The question here is which of 16 point defects in crystals that contain sulfur reaches a maximum gap near the Fermi level of 0.26 eV, within 0.05 eV. Candidates are calculated one after the other with rev-vdW-DF2, using CP2K. The table below lists the distance to the site's neighbours of each candidate, taken from earlier calculations.

| candidate | crystal structure | defect | mean distance to neighbours (Å) |
|---|---|---|---|
| ZrHfSnS6 | P3m1 | Se-doped, cell of 36 atoms | 2.702 |
| MoS2 | R3m | Ta-doped, cell of 36 atoms | 2.443 |
| HfSeS | P-3m1 | Sb-doped, cell of 24 atoms | 2.762 |
| Pb5Se4S | Immm | 12.5% P | 2.976 |
| W4SeS7 | Pm | 14.3% P | 2.433 |
| WS2 | R3m | 8.33% V | 2.365 |
| Hf2Se3S | Pm | Te-doped, cell of 24 atoms | 2.888 |
| SnS2 | P6_3mc | Lu-doped, cell of 24 atoms | 2.662 |
| Sn3Se4S2 | Cm | I-doped, cell of 27 atoms | 3.117 |
| BiSI | Pnma | Hf-doped, cell of 24 atoms | 2.429 |
| KLuS2 | C2/m | 25% Hf, −1.5% biaxial strain in the (10-10) plane | 2.598 |
| Cd5HgSe5S | R3 | Li-doped, cell of 24 atoms | 2.531 |
| W2TeS3 | R3m | 8.33% Cl | 2.503 |
| WMoSe3S | P3m1 | 25% Bi | 2.886 |
| MoSeS | P6_3mc | I-doped, +1.5% biaxial strain in the (0001) plane, cell of 24 atoms | 2.819 |
| WMoS4 | P-6m2 | Cl-doped, −1% biaxial strain in the (0001) plane, cell of 24 atoms | 2.526 |

Within point defects in crystals that contain sulfur, previous results show an opposite trend between the two properties: as the distance to the site's neighbours increases, the maximum gap near the Fermi level mostly decreases. The next candidate is chosen with this in mind.

First, Lu-doped SnS2 is calculated. Its maximum gap near the Fermi level is 0.40 eV. To bring the result down, the search picks a crystal with a larger distance to the site's neighbours: Se-doped ZrHfSnS6 (2.702 Å). It gives 0.79 eV. The result for Se-doped ZrHfSnS6 moved away from the target, against the rule of thumb. So the distance to the site's neighbours is not all that counts, and the search continues. To bring the result down, the search picks a crystal with a larger distance to the site's neighbours: Te-doped Hf2Se3S (2.888 Å). It gives 0.39 eV. A linear estimate from the last two results places the target near a distance to the site's neighbours of 2.948 Å. The closest remaining candidate is Pb5Se4S with 12.5% P, at 2.976 Å. It gives 0.23 eV. With this result the search is complete. It took four runs in total.